Which of 10 crystals that contain aluminium has a Grüneisen parameter of 0.786, within 0.050? The Grüneisen parameter is calculated for one candidate at a time with PBEsol in VASP. The bulk modulus of each candidate, known from earlier calculations, is listed below.

\begin{tabular}{lrr}
\hline
candidate & structure & bulk modulus (GPa) \\
\hline
Al2InSbP2 & I-4m2 & 67 \\
AlGaRu2 & Heusler & 226 \\
AlPt & P2\_13 & 204 \\
Ti4Al3Cu & I4/mmm & 124 \\
TiAlCu & P3m1 & 115 \\
AlNi & Pmmn & 166 \\
NbAl & I4\_1/amd & 153 \\
La3AlN & Pm-3m & 72 \\
ScAl & CsCl type & 82 \\
HfAl & Cmcm & 124 \\
\hline
\end{tabular}

For crystals that contain aluminium, earlier results indicate that the Grüneisen parameter mostly rises with the bulk modulus: a higher bulk modulus usually means a larger Grüneisen parameter. This informs the selection.

The first calculation, of AlGaRu2, yields 2.035. To lower the result, TiAlCu, with a lower bulk modulus of 115 GPa, is calculated next: 2.000. The value is too high. Al2InSbP2 is calculated next, because its bulk modulus of 67 GPa is lower. The result is 0.520. From the last two results, a linear estimate gives a bulk modulus of about 76 GPa. The closest candidate left is La3AlN (72 GPa), which gives 0.987. No untried candidate has a bulk modulus between 67 GPa and 72 GPa, the interval in which the sought crystal is expected to lie according to the results so far and the rule guiding the search. The search therefore closed with La3AlN as the closest case, at 0.987.